The task is to find the pressure at which Al6Sb2P3N (P3m1) has a mean nearest-neighbour distance of 2.270 Å, within 0.002 Å. Each trial is a PET-OMAD-S calculation in UPET. It should be borne in mind that the computations are limited to 0, 1.5, 3, 4.5 and 6 GPa.

The opening run is made at 0 GPa, and it returns 2.315 Å. It is known that pressure usually brings the atoms closer together. With the present result too high, that points us towards 1.5 GPa, and the calculation there gives 2.303 Å. Drawing a straight line through the two most recent results, we expect the target near 5.6 GPa. We therefore run at 6 GPa, the closest setting to hand, and obtain 2.271 Å. We are within the tolerance, so the search is complete.